# Pressure as a means of adjusting the volume per atom of O (C2/m)

The question was at which pressure the volume per atom of O (C2/m) comes to 10.8 Å³, within 0.1 Å³. We answered it with rev-vdW-DF2 calculations in Quantum ESPRESSO. No setting other than 0, 1.5, 3, 4.5 and 6 GPa is accessible to the calculations.

A first calculation at 0 GPa yielded 11.9 Å³. So far the result is too high. It is known that pressure lowers the volume per atom. The search therefore moves to 3 GPa. There the value is 10.3 Å³. From the last two runs, a linear estimate puts the target at about 2.1 GPa. The run at the nearest setting, 1.5 GPa, yielded 10.9 Å³. This meets the tolerance. In total, the search required three runs.